The target was a band gap of 0.295 eV, within 0.050 eV, and the candidates were 9 crystals that contain gallium. I calculated them one at a time with PBE in Quantum ESPRESSO 7.5. The structures were not relaxed in these runs, as that had already been done with PBEsol.

The mean atomic mass of each candidate was already known and is listed below.

```
candidate	structure	mean atomic mass (u)
Ga3InP4	P-4m2	55.99
GaAlAs2	P-4m2	61.64
AlGa3AsP3	R3m	50.50
GaInAsP	Pmm2	72.61
AlGa2Sb3	P3m1	88.62
Al5GaAs6	Pmm2	54.51
Al7GaP8	R3m	31.65
Ga2In2Sb3P	R3m	95.67
GaInN2	Pmn2_1	53.14
```

For crystals that contain gallium, a higher mean atomic mass had mostly gone with a smaller band gap in earlier results. I chose candidates with that in mind. The first candidate was GaInN2, and its band gap came out as 0.509 eV. Since the value was too high, I went for GaAlAs2, with a higher mean atomic mass of 61.64 u. It came out at 1.067 eV. The step to GaAlAs2 led away from the target, against expectation, so the mean atomic mass did not tell the whole story. The search continued. Since the value was too high, I went for AlGa2Sb3, with a higher mean atomic mass of 88.62 u. It came out at 0.271 eV. That matched the target of 0.295 eV within the tolerance, which made this crystal the answer.